Finding the strain along [0001] under uniaxial stress that gives MoSnS4 (P-6m2) a wanted volume per atom

Question: at what strain along [0001] under uniaxial stress is the volume per atom of MoSnS4 (P-6m2) equal to 20.416 Å³, within 0.040 Å³? Method: PET-OMat-S+D3(BJ) calculations with UPET. The choice is limited to 0, +1.5, +3 and +4.5 %, the only settings at which runs can be made.

Start with 0 %: the result is 19.581 Å³. Because stretching a crystal usually gives it more volume, a value that is too low points to +1.5 %. That run gives 19.854 Å³.

A linear estimate from the last two runs points to about +4.6 %, so we run at +4.5 %, the closest setting, and get 20.399 Å³. 20.399 Å³ at +4.5 % meets the target. In total we needed three runs.

The table below lists all runs described above, in the order in which they were made.

| strain (%) | volume per atom (Å³) |
|---|---|
| 0 | 19.581 |
| 1.5 | 19.854 |
| 4.5 | 20.399 |